We want to find, among 12 crystals of space group Pmm2, one with a density of 7.841 g/cm³, give or take 0.500 g/cm³. I calculate the density with PBEsol in CP2K for one candidate after the other. The table below gives the known mean atomic mass of each candidate.

```json
[
  {"candidate": "ZrTi2Pb3O9", "mean atomic mass (u)": 63.50},
  {"candidate": "InAu3", "mean atomic mass (u)": 176.43},
  {"candidate": "HfTi2Pb3O9", "mean atomic mass (u)": 69.32},
  {"candidate": "ZrTiMo2Si4", "mean atomic mass (u)": 55.42},
  {"candidate": "AlInAsP", "mean atomic mass (u)": 61.92},
  {"candidate": "CuRu3", "mean atomic mass (u)": 91.69},
  {"candidate": "BaZr2PbO6", "mean atomic mass (u)": 62.30},
  {"candidate": "Ru2AsSe", "mean atomic mass (u)": 89.01},
  {"candidate": "PtIrW2", "mean atomic mass (u)": 188.75},
  {"candidate": "AlInSbAs", "mean atomic mass (u)": 84.62},
  {"candidate": "IrRu3", "mean atomic mass (u)": 123.86},
  {"candidate": "AuSn2PO6", "mean atomic mass (u)": 56.14}
]
```

The choice was guided by earlier results for crystals of space group Pmm2, where those with a higher mean atomic mass mostly had a higher density.

First came BaZr2PbO6. Its density came out at 6.985 g/cm³.

Too low, so the search moved to a higher mean atomic mass. The next candidate, HfTi2Pb3O9 with 69.32 u, gave 8.745 g/cm³.

The result lies above the target. The next candidate was ZrTi2Pb3O9, with a lower mean atomic mass of 63.50 u, and it gave 7.821 g/cm³.

That matches the target of 7.841 g/cm³ within the tolerance, so this is the crystal I was looking for. It took three runs to find it.